The goal is a minimum direct gap of 1.06 eV for WMo3Se8 (Pmm2), with a tolerance of 0.01 eV. We vary the biaxial strain in the (010) plane and calculate each case with rev-vdW-DF2 in VASP 6.6.1. Runs can only be made at -3.6, -2.4, -1.2 and 0 %.

At -3.6 %, the starting point, the value comes out as 0.89 eV. The opening run, at one extreme of the settings, fell short of the target. Because of this, only settings on one side are left. We try -2.4 % next and obtain 0.96 eV. From the last two points, a straight line predicts the target at roughly -0.7 %. At -1.2 %, the nearest available setting, we get 1.04 eV. That step brought us closer but did not reach the target. We go on to 0 % and obtain 1.11 eV. No setting gives a result within the tolerance. The target, 1.06 eV, lies between the results for the neighbours -1.2 % and 0 %. The closer of these is -1.2 %, at 1.04 eV. If we interpolate linearly, the target would be reached at about -0.9 %.